# Matching a wanted formation energy within crystals that contain sulfur

LDA calculations in CP2K 2026.2, one candidate at a time, are used to find which of 15 crystals that contain sulfur has a formation energy of -0.55 eV/atom to within 0.04 eV/atom. The table lists the mean nearest-neighbour distance of each candidate, taken from earlier calculations.

| candidate | mean nearest-neighbour distance (Å) |
|---|---|
| TiSn3S8 (R-3m) | 2.477 |
| MgZn3S4 (R3m) | 2.311 |
| BiSb3Te3S3 (Cm) | 2.849 |
| Cd4HgSe2S3 (R3m) | 2.535 |
| GeSnSeS (R3m) | 2.692 |
| MgAl2Se2S2 (R-3m) | 2.292 |
| Zn3Cd3SeS5 (Cm) | 2.363 |
| Ge3Te2S (I4/mmm) | 2.739 |
| Mg4TeS3 (Amm2) | 2.485 |
| Sn2Se3S (P-3m1) | 2.658 |
| Sn4Pb4TeSe3S4 (I4/mmm) | 2.926 |
| Mg5HgS6 (P3m1) | 2.452 |
| SnSO (P4/nmm) | 2.375 |
| CdZnS2 (R3m) | 2.352 |
| InAgTeS (I2_12_12_1) | 2.560 |

Earlier results for crystals that contain sulfur show that those with a larger mean nearest-neighbour distance mostly have a higher formation energy. This guides the choice of the next candidate.

Starting with TiSn3S8: -0.69 eV/atom. The result is too low. Moving to a larger mean nearest-neighbour distance, InAgTeS at 2.560 Å gives -0.34 eV/atom. From the last two results on a straight line, the target lies at about 2.510 Å in mean nearest-neighbour distance. The run on Mg4TeS3 (2.485 Å) gives -1.23 eV/atom. A straight line through the last two results puts the target at a mean nearest-neighbour distance of about 2.542 Å. Nearest remaining: Cd4HgSe2S3 (2.535 Å), which gives -0.53 eV/atom. That is within the tolerance around the target of -0.55 eV/atom, so this crystal is the answer. The search took four runs.